The question was which of 12 single layers that contain tellurium had a band gap of 1.05 eV, within 0.04 eV. We calculated the band gap one candidate at a time, with rVV10 in VASP.

The table shows the mean nearest-neighbour distance of the candidates, as found in earlier calculations.

```
candidate	mean nearest-neighbour distance (Å)
SnAs2Te2Se2	2.8502
MoTeSe	2.6452
WTeSe	2.6506
SnSb2Te4	3.1181
MoTe2	2.7679
WMoTe3S	2.6016
GeBi2Te2Se2	2.9303
Bi2Te3	3.1526
GeSb2Te3Se	2.9711
SnSb2Te2Se2	2.9821
In2SnTe2Se2	2.9087
WTe2	2.7725
```

For single layers that contain tellurium, earlier data linked mean nearest-neighbour distance and band gap. A larger mean nearest-neighbour distance mostly came with a smaller band gap. That guided which candidate we tried.

We started with WMoTe3S. It gave 1.13 eV. Too high. The next candidate needed a larger mean nearest-neighbour distance. MoTeSe had 2.6452 Å and gave 1.21 eV. This time the rule of thumb failed. MoTeSe was further from the target. So mean nearest-neighbour distance was not all that counted, and we continued. Since the result is too high, WTeSe is chosen next for its larger mean nearest-neighbour distance (2.6506 Å). Its calculation yields 1.30 eV. WTeSe moved the result away from the target, contrary to the rule. Other things besides mean nearest-neighbour distance mattered. The search went on. To bring the value down, I pick MoTe2, with a larger mean nearest-neighbour distance (2.7679 Å), and get 1.03 eV. This was the crystal we were looking for. The search stopped.